**Matching a target shear modulus within crystals of three elements**

Among 11 crystals of three elements, one with a shear modulus of 95.3 GPa is sought. The tolerance is 3.0 GPa. Calculations use PET-OMat-S in UPET 0.3.1 and cover one candidate per run. Known values of the volume per atom from earlier calculations are listed for all candidates.

```
candidate,structure,volume per atom (Å³)
TiCrSe2,P-3m1,17.9
MnCoPt6,P4/mmm,14.9
NbAsI,Cm,27.4
WSi3O8,C2/m,9.0
Ga5Sb2P3,R3m,24.4
TaNbO4,Cmmm,12.2
MnCuTe2,P4/mmm,22.1
MnFe3Co2,P-3m1,11.2
NaZrS2,R3m,20.3
CdNi4Ge,P-6m2,12.9
Co3Ni2Ru,Pmmm,11.4
```

Earlier results cover crystals of three elements. Within this group, the shear modulus is mostly lower when the volume per atom is larger. This trend guides the next choice. Run 1: MnCuTe2. Result: 19.7 GPa. Too low. The next pick is Co3Ni2Ru, whose volume per atom is smaller, at 11.4 Å³. It gives 94.5 GPa. This is the crystal looked for. The search concludes.